### Picking a crystal by its band gap from crystals that contain zirconium

One of 16 crystals that contain zirconium is wanted whose band gap is 3.27 eV within 0.20 eV. The band gap comes from WC runs in GPAW, one crystal per run. All crystal structures had been relaxed with PBEsol before these calculations. The mean atomic mass of each candidate, known beforehand, is listed below.

```
candidate  structure  mean atomic mass (u)
ZrN        rock salt                    53
ZrSi3O8           C2                    25
PbZrO3          P4mm                    69
Mg4ZrHfO8       C2/m                    35
ZrHfN2          R-3m                    74
Zr3V           Fm-3m                    81
ZrAs       NiAs type                    83
ZrV3           Fm-3m                    61
SrZrO3          Cmcm                    45
Zr3GeO8        I-42m                    40
Ba2ZrO4       I4/mmm                    61
ZrHf2TiO8       Pmm2                    52
SrZr2PbO6       Pmm2                    57
ZrGeSn2O8         Pm                    44
ZrTiPb2O6     P4/mmm                    65
Zr2ZnPbO6     P4/mmm                    55
```

Among crystals that contain zirconium, a higher mean atomic mass has mostly gone with a smaller band gap in earlier results, and the search uses this.

1. The first candidate is PbZrO3, with a band gap of 2.05 eV.
2. The result is below the target. We move to a lower mean atomic mass and take SrZr2PbO6 (57 u), which gives 3.36 eV.

That is the crystal sought. Search complete after two runs.